Which of 10 crystals of four elements has a Young's modulus of 166 GPa, within 6 GPa? To answer this, the Young's modulus was calculated for one candidate at a time with SevenNet-0 in SevenNet.

Each candidate's mean nearest-neighbour distance has been obtained in earlier calculations. The values are summarised in the following table.

| candidate | structure | mean nearest-neighbour distance (Å) |
|---|---|---|
| BaSrHf2O6 | Fm-3m | 2.2589 |
| Zn2Al3InO8 | Cm | 1.9313 |
| Mg2GaCuS4 | I-42m | 2.3606 |
| BaSrNb2O6 | P4/mmm | 2.2291 |
| KBaI2Br | P4/mmm | 3.4862 |
| PtSnSeS3 | Ima2 | 2.4587 |
| AlInCdO4 | R3m | 2.0178 |
| Co4PdPt2Ir | P2/c | 2.5954 |
| In2NiAuPd2 | P3m1 | 2.7115 |
| NbAlCoIr | P4mm | 2.5434 |

The choice of candidates was guided by earlier results for crystals of four elements, in which those with a larger mean nearest-neighbour distance mostly show a lower Young's modulus.

The search opens with PtSnSeS3, whose Young's modulus comes out at 34 GPa. Since the value is below the target, the next choice is Zn2Al3InO8, whose mean nearest-neighbour distance is smaller at 1.9313 Å. The result is 167 GPa. This matches 166 GPa within the tolerance, and the search ends with this crystal.